A band gap of 1.334 eV, to within 0.090 eV, is the aim of a search among 12 crystals that contain antimony. Candidates are calculated one at a time with HSE06@PBE in GPAW 26.7.0. Prior to these calculations, the structures had been relaxed with PBE. Values of the mean atomic mass are known for all candidates and are summarised below.

| candidate | structure | mean atomic mass (u) |
|---|---|---|
| Al4BiSb2As | I-42m | 79.4 |
| Cs3Sb | Fm-3m | 130.1 |
| Sb2Te2Se | Cm | 115.5 |
| Al8GaInSb10 | Cm | 80.9 |
| Bi2Sb2PClO4 | Cm | 79.2 |
| Rb5AuSb2 | R-3m | 108.5 |
| Al5Sb2As2P | C2 | 55.9 |
| InTl2SbS4 | I-42m | 96.7 |
| TaAg2SbO6 | R-3 | 61.4 |
| NaLiSb2F12 | R-3m | 31.3 |
| Al6Sb2AsP3 | C2 | 47.8 |
| BiSbO4 | Cmmm | 65.8 |

Among crystals that contain antimony, a smaller band gap is mostly seen where the mean atomic mass is higher, according to earlier results. This guides the selection.

The first candidate is Bi2Sb2PClO4, for which a band gap of 1.646 eV is obtained.

As the value is too high, Al8GaInSb10 is calculated next, its mean atomic mass being higher at 80.9 u. The result is 1.358 eV.

With 1.358 eV, Al8GaInSb10 lies within the tolerance, and the search is completed after two runs.